We look for a crystal among 12 crystals of space group Fd-3m whose density is 5.44 g/cm³, to within 0.20 g/cm³. Each candidate is calculated in turn, using LDA in CP2K.

For every candidate, the mean atomic mass is known in advance. It is listed below.

| candidate | mean atomic mass (u) |
|---|---|
| Bi2O3 | 93.2 |
| Sn3N4 | 58.9 |
| Ti2Ge | 56.1 |
| Ti2C | 35.9 |
| La2Ti2O7 | 44.1 |
| Ti2B | 35.5 |
| MgZnSe2 | 61.9 |
| Ti2Si | 41.3 |
| AlCd | 69.7 |
| TiS2 | 37.3 |
| GeO2 | 34.9 |
| CrS2 | 38.7 |

Earlier results for crystals of space group Fd-3m show that those with a higher mean atomic mass mostly have a higher density. This trend guides the choice of candidates.

1. The calculation for Bi2O3 comes first. It yields 9.11 g/cm³.
2. The target is lower than this result. A candidate with a lower mean atomic mass is therefore chosen. Sn3N4, at 58.9 u, gives 7.67 g/cm³.
3. The result exceeds the target. So we choose Ti2C, whose mean atomic mass is lower at 35.9 u. Its result is 4.71 g/cm³.
4. A straight line through the last two results puts the target at a mean atomic mass of about 41.6 u. Of the crystals left, Ti2Si comes nearest with 41.3 u, and it gives 4.20 g/cm³.
5. Contrary to expectation, Ti2Si moved the result away from the target. The mean atomic mass is only a rough guide. Since the value lies below the target, we choose Ti2Ge, a crystal with a higher mean atomic mass (56.1 u). It returns 5.51 g/cm³.

The target is reached with Ti2Ge, at 5.51 g/cm³. This took five runs.